This section searches 11 films with (110) faces for a crystal with an ionisation energy of 5.27 eV, to within 0.09 eV. Each candidate in turn is calculated in GPAW 26.7.0 with PBEsol. Geometries were taken from an earlier relaxation with LDA. Values of the band gap, known from earlier calculations, are available for all candidates and are gathered below.

```json
[
  {"candidate": "CdTe(110)", "crystal structure": "zinc blende", "film": "4.5 Å", "band gap (eV)": 2.0},
  {"candidate": "InSb(110)", "crystal structure": "–", "film": "11 Å, Sb at the surface", "band gap (eV)": 0.5},
  {"candidate": "ZrSnS4(110)", "crystal structure": "Imma", "film": "10.2 Å", "band gap (eV)": 1.2},
  {"candidate": "SrO(110)", "crystal structure": "rock salt", "film": "9.0 Å", "band gap (eV)": 1.7},
  {"candidate": "CaF2(110)", "crystal structure": "fluorite", "film": "9.4 Å", "band gap (eV)": 5.8},
  {"candidate": "In5Bi2Sb3(110)", "crystal structure": "–", "film": "11 Å, Bi at the surface", "band gap (eV)": 0.5},
  {"candidate": "InCuTe2(110)", "crystal structure": "I-42d", "film": "6.5 Å", "band gap (eV)": 0.3},
  {"candidate": "Ta2O5(110)", "crystal structure": "Cmmm", "film": "11.0 Å", "band gap (eV)": 2.4},
  {"candidate": "ZrHfO4(110)", "crystal structure": "I4_1/a", "film": "7.1 Å", "band gap (eV)": 3.5},
  {"candidate": "GaSb(110)", "crystal structure": "zinc blende", "film": "17.1 Å", "band gap (eV)": 0.5},
  {"candidate": "SiS2(110)", "crystal structure": "I-42d", "film": "9.5 Å", "band gap (eV)": 2.3}
]
```

Earlier results for films with (110) faces show that those with a larger band gap mostly have a higher ionisation energy. This trend guides the choice of candidates.

A first calculation, for In5Bi2Sb3(110), yields an ionisation energy of 4.19 eV.

The result lies below the target. The next candidate therefore has a larger band gap, namely CdTe(110) at 2.0 eV, and gives 5.32 eV.

This crystal is the one sought, and the search ends after two runs.